Matching a wanted mean nearest-neighbour distance for GeO2 (P4_12_12) by adjusting the thickness of a film with (001) faces

Find the thickness of a film with (001) faces for which the mean nearest-neighbour distance of GeO2 (P4_12_12) is 1.718 Å, to within 0.001 Å. The mean nearest-neighbour distance comes from r2SCAN calculations in VASP. The available settings are 7.2, 9, 10.8 and 12.6 Å. There are no runs at any other setting.

We start at 10.8 Å. That gives 1.722 Å. 7.2 Å next, since the result is too high and a single run shows no direction. It gives 1.710 Å.

The results at 7.2 Å and 10.8 Å bracket the target. We try 9 Å, which lies between them: 1.718 Å. Inside the tolerance. The search finishes after three runs.

All runs so far, in the sequence in which they were made, are collected below.

| thickness (Å) | mean nearest-neighbour distance (Å) |
|---|---|
| 10.8 | 1.722 |
| 7.2 | 1.710 |
| 9 | 1.718 |